Among 14 crystals that contain nitrogen, we looked for one with a refractive index of 1.93, within 0.04. The refractive index was calculated with PBE in VASP, candidate by candidate.

The table shows the minimum direct gap of the candidates, as found in earlier calculations.

| candidate | minimum direct gap (eV) |
|---|---|
| RbMgScN2 (P-4m2) | 2.14 |
| BeSiN2 (I-42d) | 3.56 |
| AlN (NiAs type) | 4.84 |
| Al5GaN6 (P31m) | 3.62 |
| Hf3Si3N8 (R3) | 2.77 |
| Sc2GaN3 (Immm) | 1.71 |
| Ga3AlN4 (P-43m) | 2.15 |
| BN (zinc blende) | 8.78 |
| Sc2AlN3 (Immm) | 1.62 |
| CaMgHN (I4_1md) | 1.68 |
| ScAl2InN4 (P3m1) | 1.60 |
| Al3Ga2InN6 (P31m) | 2.02 |
| ScGaN2 (R3m) | 2.14 |
| SiGeN2O (Cc) | 3.66 |

We relied on a trend seen in crystals that contain nitrogen. Where the minimum direct gap was larger, the refractive index was mostly lower. The next candidate was picked on that basis.

The search began with Al5GaN6, which gave 2.18.

That was too high. So a crystal with a larger minimum direct gap came next: SiGeN2O, with 3.66 eV. It gave 1.93.

This was the one. It met the target of 1.93, and the search ended after two runs.